Search over 13 crystals of space group R-3. Target transverse speed of sound: 3.1 km/s within 0.1 km/s. Each candidate is a separate PBE calculation in VASP. The mean nearest-neighbour distance of each candidate is known from earlier calculations. The table below lists them.

| candidate | mean nearest-neighbour distance (Å) |
|---|---|
| Li2TaNbO6 | 2.00 |
| LiNbO3 | 1.95 |
| BaTiAl2O6 | 1.99 |
| TaPb2BiO6 | 2.17 |
| Y2ScAlO6 | 2.01 |
| Li2TaPO6 | 1.80 |
| HfNiO3 | 2.05 |
| TaAg2SbO6 | 2.09 |
| Li2NbBiO6 | 1.99 |
| Li2WGeO6 | 1.93 |
| ZnGeCl6 | 2.37 |
| WSO6 | 1.69 |
| NaNbO3 | 2.00 |

Earlier results for crystals of space group R-3 show a trend. Those with a larger mean nearest-neighbour distance mostly have a lower transverse speed of sound. This guides the choice of the next candidate.

1. BaTiAl2O6 is calculated first. It gives 3.6 km/s.
2. Too high. So the next pick has a larger mean nearest-neighbour distance. TaAg2SbO6, with 2.09 Å, gives 3.1 km/s.

The target was 3.1 km/s. This crystal meets it. No further candidates are needed.